The target is a density of 8.2 g/cm³, with a tolerance of 0.2 g/cm³. There are 11 crystals that contain tellurium to choose from. We calculate them one at a time, with PBE in the unnamed code. Here are the candidates with their mean atomic mass. These values are known in advance.

| candidate | mean atomic mass (u) |
|---|---|
| Zn2Be5Cd2HgTe10 (Cm) | 94 |
| NbMo3Te8 (P-6m2) | 117 |
| Pb3Te2Se (Cmcm) | 159 |
| BiTe4 (P6/mmm) | 144 |
| ScBiTe3S (P4mm) | 111 |
| Ga2SnTe2 (P4/mmm) | 103 |
| Mg5Te2 (R3m) | 54 |
| Si3BTe2 (P4/mmm) | 58 |
| Cd3HgTe4 (I-42m) | 131 |
| Na2TeC2 (P-3m1) | 40 |
| Bi3Te2 (P-3m1) | 176 |

Earlier work on crystals that contain tellurium gives us a hint. If the mean atomic mass is higher, the density is mostly higher as well. We follow this hint when choosing.

First we calculate Na2TeC2. The result is 3.6 g/cm³. The target is higher than this. We move to a crystal with a higher mean atomic mass. That is Pb3Te2Se, at 159 u. The result is 7.8 g/cm³. By a straight line through the last two points, the target lies near 170 u in mean atomic mass. Bi3Te2 (176 u) is nearest and gives 8.1 g/cm³. This crystal fits. The search is over.